The target is a formation energy of 0.396 eV/atom, with a tolerance of 0.050 eV/atom, among 11 crystals of space group Pm. Each candidate is calculated in turn with r2SCAN in GPAW 26.7.0. The table below lists the mean nearest-neighbour distance of each candidate, taken from earlier calculations.

```
candidate,mean nearest-neighbour distance (Å)
CoPd3Si3Ge,2.381
ZnCd2HgTe4,2.742
Si8Ge3C5,1.915
HfTiSiGe,2.573
Ti2TaNbSi8,2.502
Cd4SeS3,2.554
WMoSbAsP2,2.422
Ti3TaNbRu5,2.673
Ge5Sn2C5,1.955
Pt4SiPb3,2.577
Si3Ge2SnC2,2.048
```

Earlier results for crystals of space group Pm show that those with a larger mean nearest-neighbour distance mostly have a lower formation energy. This guides the choice of candidates.

1. Starting with Pt4SiPb3, the calculation gives -0.331 eV/atom.
2. That is too low, so a crystal with a smaller mean nearest-neighbour distance comes next: Si3Ge2SnC2, with 2.048 Å. It gives 0.262 eV/atom.
3. Drawing a straight line through the last two points, the target lies near a mean nearest-neighbour distance of 1.928 Å. The closest candidate left is Si8Ge3C5, at 1.915 Å, with a result of 0.420 eV/atom.

Here the search is complete. This is the crystal that matches 0.396 eV/atom.